**Finding the pressure that gives Al2NiCuRu2 (P4mm) a target mean nearest-neighbour distance**

Which pressure brings the mean nearest-neighbour distance of Al2NiCuRu2 (P4mm) to 2.480 Å, within 0.003 Å? The answer is sought with PBEsol in VASP 6.6.1. Calculations are available only at the following settings: 0, 5, 10 and 20 GPa.

The first run, at 0 GPa, gives 2.520 Å. The value so far is too high. Since pressure usually brings the atoms closer together, the next run moves to 10 GPa, which gives 2.482 Å. The result is close enough to the target of 2.480 Å, and the search stops here.